Lattice parameter a of Hf3Ta2Te2Se8 (P3m1) as a function of pressure

The task is to determine the pressure that brings the lattice parameter a of Hf3Ta2Te2Se8 (P3m1) to 3.598 Å, allowing a deviation of 0.002 Å. Each run is a PBE+D3(BJ) calculation in VASP 6.6.1. Consider only 0, 0.5, 1, 1.5 and 2 GPa, since runs at any other setting are not possible here.

We begin at 0 GPa and obtain 3.628 Å. The current result is too high. It is known that pressure usually shortens the lattice parameters. The search therefore moves to 1 GPa, which gives 3.607 Å. A straight line through the last two runs reaches the target at about 1.43 GPa. The nearest available setting is 1.5 GPa, which gives 3.598 Å. The tolerance is satisfied, and the search is complete.